Suppose a formation energy of -1.835 eV/atom is required, within 0.060 eV/atom. Which of 11 crystals that contain lead provides it? We calculate candidates one at a time, using the unnamed code with PBE. Before starting, we collect the volume per atom of each candidate from earlier calculations in a table.

```
candidate    structure  volume per atom (Å³)
CaTi2PbO6       P4/mmm                  12.1
TiSnPb2O6         P4mm                  13.9
Li7Pb2            Cmmm                  18.7
CrTl2Pb2O6      I4/mmm                  15.4
CaPb2Cl6        I4/mmm                  30.6
Cd3Pb3Te5S        Pmmm                  30.9
Pb3Te2Se          P3m1                  44.2
NbPb2BiO6       P4/mmm                  15.6
HgPbTeSe           R3m                  39.2
Si3Sn2Pb2C3        R3m                  20.1
TaInPb2O6       P4/mmm                  14.2
```

Here we rely on earlier results for crystals that contain lead, in which a larger volume per atom mostly goes together with a higher formation energy. Starting with Cd3Pb3Te5S, the calculation gives a formation energy of -0.304 eV/atom. Too high, then. Next is TiSnPb2O6, whose volume per atom of 13.9 Å³ is smaller, and it yields -1.830 eV/atom. That result matches the target of -1.835 eV/atom, and the search stops after two runs.